## Screening crystals of three elements by density

Among 14 crystals of three elements, one with a density of 5.8 g/cm³ (tolerance 0.3 g/cm³) is sought. Each candidate is calculated separately, MACE-MPA-0 in MACE 0.3.16.

Known mean atomic mass of each candidate:

```
candidate                   mean atomic mass (u)
GaInTe3 (R3c)                                113
SrHfSe3 (cubic perovskite)                   101
VW2Si6 (C2/m)                                 65
NbWSi4 (C2/m)                                 65
Zr3HfSe8 (P1)                                 90
SrCu2O3 (Pmmn)                                44
Rb2PtCl6 (Fm-3m)                              64
Sr2SO (R-3m)                                  56
TiSiO4 (I-4)                                  23
ZrHf2S6 (P-3m1)                               71
NbAg5Sn2 (Pmm2)                              109
Sc3AlO6 (R3)                                  26
Zn2CuAu (Heusler)                             98
Zr2W3N5 (R-3m)                                80
```

The choice of candidates follows a trend seen earlier for crystals of three elements. Those with a higher mean atomic mass mostly have a higher density.

The first candidate is Sr2SO. Its density comes out as 4.2 g/cm³.

Below target. Next is ZrHf2S6, with a higher mean atomic mass of 71 u: 5.8 g/cm³.

This crystal meets the target within the tolerance. The search stops here.